The target is a volume per atom of 13.59 Å³ ± 0.03 Å³ for TiCu (P4/nmm). The pressure is varied, and each setting is evaluated with r2SCAN in the unnamed plane-wave code. Runs can be carried out at 0, 1.5, 3, 4.5 and 6 GPa and at no other settings.

The first setting tested was 3 GPa, giving 13.82 Å³.
Because pressure lowers the volume per atom, a result that is too high indicates on which side the next setting lies. 6 GPa was therefore run, giving 13.57 Å³.
With this result inside the tolerance, the search was concluded after two runs.
Interpolation between the runs indicates that exactly 13.59 Å³ would be reached at about 5.76 GPa.